We search 15 crystals of space group Fm-3m for a band gap of 2.488 eV within 0.100 eV, running WC in FLEUR on one candidate after another. Before these runs, r2SCAN relaxes each crystal structure. The mean atomic mass is known beforehand for each candidate:

```
candidate	mean atomic mass (u)
KBaTa2O6	63.43
Ca2TiSiO6	25.21
ZrNbPb2O6	69.45
Sr2NbAlO6	39.11
Pd3Sn	109.49
BaZr2PbO6	62.30
Sr2HfSiO6	47.78
MgWPb2O6	71.85
Ca2MgWO6	38.43
AuW3	187.12
Rb2WCl6	63.05
ZrTiSn2O6	47.25
K2TaNbO6	44.80
Cs2SnBr6	95.99
NaLaTi2O6	35.36
```

Among crystals of space group Fm-3m, those with a higher mean atomic mass mostly have a smaller band gap, according to earlier results. We use this to choose the next candidate. Starting with BaZr2PbO6, we obtain 2.874 eV. Too high. The next choice is MgWPb2O6, with a higher mean atomic mass of 71.85 u, and it returns 2.428 eV. That result matches the target within the tolerance, and this crystal is the one the search looks for.